The aim is to identify the pressure for which the density of Sc12MnCoTe4 (P-62m) equals 5.589 g/cm³ to within 0.020 g/cm³. This is addressed by calculations with VASP at the PBEsol level. The settings accessible to the calculations are restricted to 0, 2, 4, 6 and 8 GPa.

A first run at 0 GPa gives 5.127 g/cm³.

It is known that pressure raises the density. With the value so far too low, 4 GPa was therefore calculated next, giving 5.370 g/cm³.

The straight line through the two latest values crosses the target at roughly 7.6 GPa. Accordingly, 8 GPa is chosen as the nearest available setting, and 5.585 g/cm³ is obtained.

This is within the tolerance of the target, 5.589 g/cm³, and the search was ended after three runs.